**Matching a required minimum direct gap within a set of crystals that contain indium**

Using VASP 6.6.1 at the r2SCAN level, I search 15 crystals that contain indium for a minimum direct gap of 0.49 eV, with a tolerance of 0.10 eV, calculating one candidate at a time. The table gives the volume per atom of every candidate, as obtained in earlier calculations.

```
candidate           volume per atom (Å³)
LiInSe2 (I-42d)                     26.3
Al2In4Sb3As3 (Cm)                   29.6
Sc2Al3InN6 (P-3m1)                  10.0
ScGaInN3 (I4mm)                     11.3
In3As2P (Cmc2_1)                    27.5
In4AsP3 (Amm2)                      26.4
Ga2In3As5 (C2)                      26.0
AlIn3As2P2 (C2)                     25.5
AlInAsP (Pmn2_1)                    24.2
In2Pb2O5 (Ima2)                     16.3
In6Br5Cl (C2/m)                     30.7
InP3O9 (Cc)                         13.3
Y3Sc2InN6 (P3m1)                    13.2
Sc2InN3 (P-3m1)                     11.9
Y2GaInO6 (P-6m2)                    13.3
```

In earlier results for crystals that contain indium, candidates with a larger volume per atom mostly showed a smaller minimum direct gap. I choose the next candidate accordingly. The first candidate is AlIn3As2P2, for which I obtain 1.16 eV. With the result above the target, I move to Al2In4Sb3As3, whose volume per atom of 29.6 Å³ is larger. The calculation gives 0.17 eV. The last two results, joined by a straight line, place the target at a volume per atom of roughly 28.3 Å³. I take In3As2P, whose volume per atom of 27.5 Å³ is closest, and obtain 0.45 eV. The value agrees with 0.49 eV within the tolerance, so this crystal is the answer to the search.